This search targets a band gap of 0.918 eV, within 0.020 eV, for Mn4TeSe3 (Pmm2). The variable is the strain along [100] under uniaxial stress, and optB88-vdW+U calculations in VASP 6.6.1 supply each value. The crystal structures rest on a relaxation with PBE, carried out before the present calculations. We restrict the runs to -3.6, -2.4, -1.2 and 0 %, and no intermediate settings are computed.

We begin at 0 % and obtain 1.125 eV.

With the first run at the edge of the range and its value too high, every remaining candidate lies on one side. The search turns to -1.2 % and obtains 1.024 eV.

The two most recent runs define a straight line that meets the target at about -2.5 %. The run at -2.4 %, the nearest available setting, gives 0.919 eV.

With this result inside the tolerance, the search concludes.